**A crystal with a target effective hole mass from a set of crystals of four elements**

We screen 10 crystals of four elements for an effective hole mass of 0.81 mₑ, within 0.07 mₑ, calculating one candidate after another with RPBE in GPAW. The crystal structures were relaxed beforehand with PBE.

The table lists the minimum direct gap of the candidates, taken from earlier calculations.

| candidate | structure | minimum direct gap (eV) |
|---|---|---|
| TiWBi2O8 | C2 | 2.052 |
| Mg2SiGeO6 | R3 | 4.664 |
| ScAl2BiO6 | R3 | 3.107 |
| TaNb2VO10 | Pm | 1.710 |
| ScGa2BP4 | Pm | 0.982 |
| Al2In4AsP5 | Pm | 0.916 |
| NaLaHf2S6 | Amm2 | 1.466 |
| K3BiSbCl9 | P3m1 | 2.892 |
| Si2GeSnO8 | Pmmm | 1.598 |
| Li2TaNbSe6 | R3 | 0.863 |

The choice is guided by earlier results for crystals of four elements: where the minimum direct gap is larger, the effective hole mass is mostly larger as well.

The search begins with TaNb2VO10, at 2.65 mₑ. The result is too high. Next is Li2TaNbSe6, whose minimum direct gap is smaller (0.863 eV), giving 0.58 mₑ. A straight line through the last two results puts the target at a minimum direct gap of about 0.957 eV. Of those left, ScGa2BP4 comes nearest (0.982 eV) and gives 0.71 mₑ. To raise the result, NaLaHf2S6 is chosen for its larger minimum direct gap of 1.466 eV. It gives 0.76 mₑ. This is within tolerance of the target, 0.81 mₑ, so this crystal is the one sought. The search took four runs.